The target is a mean nearest-neighbour distance of 1.901 Å for Al4GaN5 (R3m), within 0.001 Å. To find the biaxial strain in the (0001) plane that gives it, runs with PBEsol in VASP were made. At present, runs can be set up at -1.6, -0.8, 0, +0.8 and +1.6 % only.

With the first setting, 0 %, the value is 1.898 Å. Because stretching a crystal usually moves its atoms apart, a value that is too low calls for a move toward +1.6 %. The run there gives 1.905 Å. Drawing a straight line through the last two results puts the target near +0.69 %, so the next run is at +0.8 %. It gives 1.901 Å. Since the result falls within the tolerance of the target, the search ends.